Which value of the share of As replaced by P brings Al2SbAs (P-4m2) to the wanted volume per atom

I wanted to find the share of As replaced by P at which Al2SbAs (P-4m2) has a volume per atom of 26.5 Å³ (tolerance 0.1 Å³), so I ran CP2K 2026.2 with PBE at several settings. Runs are possible only at 0, 25, 50, 75 and 100 %.

The first calculation was at 50 %. It came out at 26.1 Å³.

The result fell short of the target. I needed a second point to find the direction, so I tried 100 %. That gave 25.3 Å³.

The last two runs, joined by a straight line, point to about 25 %. I went with 25 %, the closest I could do, which gave 26.5 Å³.

That falls within the tolerance, so I did not need further runs. It took three runs in all.